# Step by step: choosing the biaxial strain in the (010) plane for a wanted density in Fe2NiPt (Pmmm)

The task: find the biaxial strain in the (010) plane at which Fe2NiPt (Pmmm) has a density of 12.42 g/cm³, give or take 0.03 g/cm³. Calculations with PBEsol, run in VASP, will answer it. For this question, the allowed settings are 0, +1.5, +3 and +4.5 %. A run at any other setting is not possible.

To begin, a run at 0 % yields 12.49 g/cm³. So far the value is too high. Since stretching a crystal usually lowers its density, the next setting should lie on the side this points to, so we try +3 %. It gives 12.18 g/cm³. Because the target sits between the values at 0 % and +3 %, the next setting is +1.5 %, which yields 12.32 g/cm³. The search ends without a match. The target of 12.42 g/cm³ lies between the results for 0 % and +1.5 %, which are neighbouring settings, but neither result is within the tolerance. The closer one is 0 %, with 12.49 g/cm³. A straight line between the two results reaches the target at about +0.6 %.